Search among crystals that contain arsenic for a given band gap

Target band gap: 2.878 eV, within 0.100 eV. Candidates: 14 crystals that contain arsenic. Calculated one by one, HSE06, VASP.

Table of candidates with their known mean atomic mass:

```
candidate            mean atomic mass (u)
InCdAsTe (R3m)                        107
Mn2As2O7 (C2/m)                        34
GaIn6As7 (R3)                          92
Ga4BiAs3 (P-43m)                       89
AlGa2Cd3As3Se3 (Cm)                    80
Be2SiGeAs2P2 (P1)                      41
AgPbAsS3 (P2_1/c)                      81
NaFeAs2O6 (R3)                         32
Ga2BAs2P (Imm2)                        55
CaMg2AsP (P3m1)                        39
ScAg2AsS4 (P2/m)                       58
Ga3As2P (I-4m2)                        65
Ga2SbAs (P3m1)                         84
Al2AsP (P2_1/m)                        40
```

Earlier results on crystals that contain arsenic: as the mean atomic mass rises, the band gap mostly falls. A higher mean atomic mass usually means a smaller band gap. This guides which candidate to try. First candidate: AgPbAsS3. Band gap: 2.049 eV. This is below the target, so a crystal with a lower mean atomic mass is next: ScAg2AsS4, with 58 u. It gives 0.844 eV. Result for ScAg2AsS4 went the wrong way. Mean atomic mass alone does not decide it. Continuing. Under target, so lower mean atomic mass next. Candidate NaFeAs2O6, mean atomic mass 32 u. Result: 2.857 eV. This is the crystal we were looking for. The search ends.